At what thickness of a hydrogen-capped film with (11-20) faces does the ionisation energy of SiC (wurtzite) reach 5.66 eV within 0.02 eV? Runs with HSE06@PBE in GPAW settle this. The crystal structures had been relaxed beforehand with r2SCAN. Calculations are available only at 4.6, 6.2, 7.7 and 9.2 Å, so the answer must be chosen from these settings.

The search begins at 6.2 Å with a value of 5.90 eV. The value is too high so far, and the direction of change is not yet known, so 7.7 Å is tried next. The result is 5.74 eV. Still short of the target, the search continues in the same direction at 9.2 Å, which yields 5.66 eV. This agrees with the target of 5.66 eV within the tolerance, so the search ends after three runs.